Question: which of 11 crystals that contain arsenic has a c-axis lattice thermal conductivity at 300 K of 41.67 W/(m K), within 2.00 W/(m K)? The c-axis lattice thermal conductivity at 300 K is calculated for one candidate at a time with PBEsol in GPAW 26.7.0. From earlier calculations, the Debye temperature of each candidate is:

```
candidate  structure  elastic Debye temperature (K)
AlInAs2        P-4m2                          294.3
Sr2AsBr         R-3m                          216.7
Al2AsP          P3m1                          434.0
Al2InAs3       I-4m2                          318.2
Al3As2P        I-4m2                          419.0
Al4SbAs3       I-42m                          349.4
AlB2AsP2       I-4m2                          676.7
GaAlAs2         P3m1                          346.0
Al2InAs3        P3m1                          318.0
Al4As3P        I-42m                          408.6
B2SbAs         P-4m2                          552.9
```

Guided by earlier results for crystals that contain arsenic, where a higher Debye temperature mostly came with a higher c-axis lattice thermal conductivity at 300 K, the search picks candidates accordingly.

Run 1: Sr2AsBr, with 1.04 W/(m K). Next, Al2InAs3 (P3m1), picked for its higher Debye temperature of 318.0 K because the last value was too low. It returns 12.61 W/(m K). The next choice follows a straight line through the last two results, which reaches the target at a Debye temperature near 572.4 K. Nearest remaining is B2SbAs (552.9 K), with 203.44 W/(m K). On a linear estimate, the target corresponds to a Debye temperature of about 353.8 K. Running Al4SbAs3, the closest remaining candidate at 349.4 K, gives 34.77 W/(m K). With the result too low, the search moves to Al4As3P, whose Debye temperature is 408.6 K, a higher value. It yields 41.36 W/(m K). That matches the target of 41.67 W/(m K), and the search ends after five runs.